Search over biaxial strain in the (001) plane for a set density in Ga2O3 (C2/m)

For Ga2O3 (C2/m), the question is which biaxial strain in the (001) plane gives a density of 5.694 g/cm³, to within 0.010 g/cm³. It is answered with r2SCAN calculations in VASP 6.6.1. Calculations are restricted to 0, +1.2, +2.4 and +3.6 %, with no values in between.

Starting at 0 % gives 5.877 g/cm³.

So far the value is too high. It is known that stretching a crystal usually lowers its density. Accordingly, +2.4 % is tried next and gives 5.687 g/cm³. This is within the tolerance, so the search ends.